This search seeks the pressure at which the lattice parameter c of AlIn2AsP2 (P3m1) equals 10.1234 Å within 0.0050 Å, computed with PBE in VASP. The accessible settings are restricted to 0, 0.5, 1 and 2 GPa.

At 0 GPa, the result is 10.1751 Å. The value is too high. Since pressure usually shortens the lattice parameters, the next setting is 1 GPa, which gives 10.1228 Å. This is within tolerance, and the search ends. Between the runs, interpolation gives about 0.989 GPa for exactly 10.1234 Å.